Finding a crystal with a target minimum direct gap among crystals that contain zinc

Our target is a minimum direct gap of 2.1 eV, with a tolerance of 0.1 eV, somewhere among 11 crystals that contain zinc. We calculate the candidates one by one with r2SCAN in GPAW. The geometries used here come from an earlier relaxation with PBE.

For every candidate, the mean atomic mass is known beforehand and given below.

```
candidate          mean atomic mass (u)
ZnGeN2 (Pna2_1)                   41.51
ZnTe (wurtzite)                   96.49
ZnSe (P6_422)                     72.18
Zn3CdTe4 (P3m1)                  102.37
MgZnAl4O8 (F-43m)                 23.26
MgZnSe2 (P-4m2)                   61.91
Zn2Hg2SeS3 (Pmm2)                 88.39
ZnPb2Te2S (P3m1)                 127.84
MgZnTe2 (P3m1)                    86.22
ZnS (P6_422)                      48.72
ZnCdO2 (P3m1)                     52.45
```

To choose the next candidate, the workflow relies on earlier results for crystals that contain zinc: in these, a higher mean atomic mass mostly comes with a smaller minimum direct gap.

For the first candidate, ZnPb2Te2S, the calculation gives 1.4 eV. The result is below the target. We move to a crystal with a lower mean atomic mass, ZnTe at 96.49 u, and obtain 1.7 eV. A straight line through the last two results puts the target at a mean atomic mass of about 54.69 u. Of the candidates left, ZnCdO2 comes nearest (52.45 u), and it gives 0.2 eV. Here the rule of thumb fails: the result for ZnCdO2 lies further from the target. The mean atomic mass is only part of the picture, and the search continues. Since the value is too low, we pick ZnGeN2, whose mean atomic mass is lower at 41.51 u. The calculation gives 2.1 eV. Its result is within the tolerance, so the search stops here with this crystal as the answer.